Which biaxial strain in the (010) plane gives Si3GeSn4 (Pmm2) a strain normal to the plane of 0.96 %, to within 0.30 %? Calculations with GFN1-xTB in tblite 0.8.0 are used to find out. Consider only -2.4, -1.2, +1.2 and +2.4 %, since runs at any other setting are not possible here.

The first run, at +2.4 %, gives -2.40 %.

With the value too low, the next setting is chosen on the side indicated by the fact that a crystal that is stretched in a plane usually gets thinner across it. This is -1.2 %, and the result is 1.14 %.

The tolerance is satisfied, and the search is complete.

Interpolated between the runs, the setting for exactly 0.96 % is about -1.02 %.